A search by Debye temperature among crystals that contain magnesium

Target: a Debye temperature of 240 K, within 20 K. Candidates: 13 crystals that contain magnesium. Method: PBEsol in the unnamed plane-wave code, one calculation at a time. From earlier calculations, the volume per atom is known for every candidate. It is listed below.

<table>
<tr><th>candidate</th><th>structure</th><th>volume per atom (Å³)</th></tr>
<tr><td>MgZnCd2TeS3</td><td>Pm</td><td>24.9</td></tr>
<tr><td>Mg3ZnSi2O8</td><td>R-3m</td><td>9.5</td></tr>
<tr><td>Mg2AlAuTe4</td><td>I-42m</td><td>31.3</td></tr>
<tr><td>Ca3MgO4</td><td>P4/mmm</td><td>12.7</td></tr>
<tr><td>Mg2Ge2As3P</td><td>C2</td><td>23.9</td></tr>
<tr><td>Mg2ZnHgTe2S2</td><td>Fmm2</td><td>26.9</td></tr>
<tr><td>MgSn2P2</td><td>R-3m</td><td>21.8</td></tr>
<tr><td>MgZnCd2Te4</td><td>I-4</td><td>32.3</td></tr>
<tr><td>MgAl</td><td>R-3m</td><td>19.1</td></tr>
<tr><td>MgHg4S5</td><td>I-4m2</td><td>24.8</td></tr>
<tr><td>MgGeAsN</td><td>P3m1</td><td>17.9</td></tr>
<tr><td>Mg2GaAgS4</td><td>I-42m</td><td>21.7</td></tr>
<tr><td>Mg2TiSiO6</td><td>R3</td><td>9.5</td></tr>
</table>

For crystals that contain magnesium, a larger volume per atom mostly goes with a lower Debye temperature. We use this to pick the next candidate. For Mg2GaAgS4, the first candidate, the calculation gives 289 K. Too high. Next comes a crystal with a larger volume per atom, Mg2Ge2As3P (23.9 Å³). Result: 298 K. For Mg2Ge2As3P the value went the wrong way. The rule of thumb failed here. The volume per atom is not the only factor. The search continues. Since the result is too high, the next candidate has a larger volume per atom. This is MgZnCd2TeS3, with 24.9 Å³. Its result: 231 K. The result is within the tolerance. The search ends with this crystal.